Screening films that contain silicon for a target ionisation energy

Task: find which of 11 films that contain silicon has an ionisation energy of 8.06 eV, within 0.10 eV. The ionisation energy is calculated for one candidate at a time with LDA in GPAW. Geometries were relaxed with PBEsol in a preceding step. Earlier calculations give the band gap of each candidate:

| candidate | crystal structure | film | band gap (eV) |
|---|---|---|---|
| TiSiC2(11-20) | P3m1 | 4.9 Å | 0.372 |
| SiGeO4(110) | I4_1md | 8.6 Å | 2.911 |
| ZnSiO3(001) | C2/m | 11.0 Å | 2.855 |
| ZrSiO4(110) | – | 9 Å, O at the surface | 4.217 |
| SiGe(110) | zinc blende | 17.7 Å, H-capped | 0.731 |
| Si3N4(0001) | P6_3/m | 7.3 Å | 1.899 |
| Si3Ge(11-20) | R3m | 11.6 Å, H-capped | 0.831 |
| Si2GeN4(010) | P2_1/m | 6.0 Å | 1.606 |
| SiC(10-10) | P6_3mc | 10.7 Å, H-capped | 2.505 |
| SiGeN2O(010) | Cc | 8.5 Å | 2.412 |
| SnSiO4(100) | P-42_1m | 6.7 Å | 1.748 |

In earlier results on films that contain silicon, band gaps and ionisation energies mostly rise together, a larger band gap going with a higher ionisation energy. The search relies on this.

1. TiSiC2(11-20) comes first and gives 4.52 eV.
2. Since the value is too low, the next candidate is SiGeO4(110), whose band gap is larger (2.911 eV). Result: 8.72 eV.
3. From a straight line through the last two runs, the target lies near a band gap of 2.512 eV. SiC(10-10) (2.505 eV) is nearest among the rest and gives 5.15 eV.
4. The last two results give a linear estimate of about 2.836 eV for the band gap, so ZnSiO3(001), at 2.855 eV, is next. It gives 8.00 eV.

The target is met by ZnSiO3(001) with 8.00 eV, after four runs.